The aim of this search is to identify, among 9 crystals of space group Fmm2, one whose mean nearest-neighbour distance equals 2.3278 Å to within 0.0200 Å. Each candidate was calculated individually with UPET 0.3.1 at the PET-OMat-S level. For all candidates, the mean atomic mass is available beforehand, as listed below.

```
candidate,mean atomic mass (u)
Ti2V2SiGe3,55.45
TaW7N8,98.74
FeCu2SnS4,53.74
FeCoNi2B2,42.30
In3Au12Sb,176.87
Al2Ga2BiAs3,78.39
Zn2Hg2TeSe3,112.06
TaNbP2,83.95
CoNi2Cu3Rh2,71.60
```

Previous results for crystals of space group Fmm2 show a general tendency for the mean nearest-neighbour distance to be larger when the mean atomic mass is higher, and candidates were chosen with this in mind.

The calculation for CoNi2Cu3Rh2, the first candidate, gives 2.5442 Å. Since the result is too high, a candidate with a lower mean atomic mass was selected, namely FeCoNi2B2 (42.30 u), which gives 2.1245 Å. A straight line through the last two results puts the target at a mean atomic mass of about 56.49 u. Of the remaining candidates, Ti2V2SiGe3 comes closest (55.45 u), and it gives 2.6276 Å. From the last two results, a linear estimate gives a mean atomic mass of approximately 47.61 u. Among the candidates not yet calculated, FeCu2SnS4 (53.74 u) is nearest, and its value is 2.3189 Å. Its value matches the target of 2.3278 Å within the tolerance, so this is the crystal being looked for.